Task: determine the biaxial strain in the (010) plane for which the density of ScAl2GaN4 (Cm) equals 3.84 g/cm³ to within 0.01 g/cm³, using PBE calculations in ABINIT. Restrict the search to 0, +0.8, +1.6 and +2.4 %, since these are the only settings at which runs can be carried out.

Starting at +2.4 %, the calculation gives 3.79 g/cm³. The value so far is too low. Since stretching a crystal usually lowers its density, the next setting to try is +0.8 %, which gives 3.88 g/cm³. Linearly, the target would lie at about +1.51 %. The closest setting available is +1.6 %. It gives 3.84 g/cm³. That lies within the tolerance, and the search is complete after three runs.

Below is a summary of every run, listed in the order in which it was done.

```
strain (%),density (g/cm³)
2.4,3.79
0.8,3.88
1.6,3.84
```